Problem: at which pressure does the density of Co3RuSi8 (Cmmm) reach 5.54 g/cm³, to within 0.01 g/cm³? We answer this with PBEsol calculations in CP2K. Keep in mind that calculations are available only at 0, 2.5, 5 and 10 GPa, so the answer has to be one of these settings.

A first run at 0 GPa gives 5.28 g/cm³. So far the result is too low. Recall that pressure raises the density. Following that, we try 5 GPa next and obtain 5.42 g/cm³. The linear estimate through the last two runs is about 9.3 GPa. At 10 GPa, the nearest setting available, the result is 5.54 g/cm³. That is close enough to the target of 5.54 g/cm³, and the search ends after three runs.

For reference, here are all the runs in the order they were carried out.

| pressure (GPa) | density (g/cm³) |
|---|---|
| 0 | 5.28 |
| 5 | 5.42 |
| 10 | 5.54 |